### Worked example: choosing from crystals of space group Pm-3m by refractive index

Which of 10 crystals of space group Pm-3m has a refractive index of 2.793, to within 0.020? The refractive index is calculated with PBEsol in Quantum ESPRESSO 7.5, one candidate at a time. The table below gives the band gap of each candidate, taken from earlier calculations.

```
candidate  band gap (eV)
CsNa3Cl4           3.596
Rb4BrCl3           4.656
CsNa3I4            2.915
Ba3PbSe4           1.553
RbLi3I4            3.318
Rb4IF3             4.274
Na4IF3             4.485
Na3LiCl4           5.178
Rb4ClF3            5.135
K4IF3              4.539
```

Among crystals of space group Pm-3m, a larger band gap has mostly gone with a lower refractive index in earlier results, and this guides which candidate to try.

For the first candidate, Rb4BrCl3, we obtain a refractive index of 1.562.

Too low, so a smaller band gap is wanted. We take Ba3PbSe4 (1.553 eV), which yields 2.807.

So this is the crystal we were seeking, and no further candidates need be examined.